We want the biaxial strain in the (010) plane that brings the mean nearest-neighbour distance of LuVHg (I4mm) to 2.897 Å. A deviation of up to 0.004 Å is accepted. The runs use PBEsol, in VASP 6.6.1. Calculations can be run at -3, -2, -1 and 0 %, and at no other setting.

Run one, at 0 %, returns 2.924 Å. So far the value is too high. Since stretching a crystal usually moves its atoms apart, the search moves to -1 %. The result is 2.897 Å. The target is met, so the search finishes.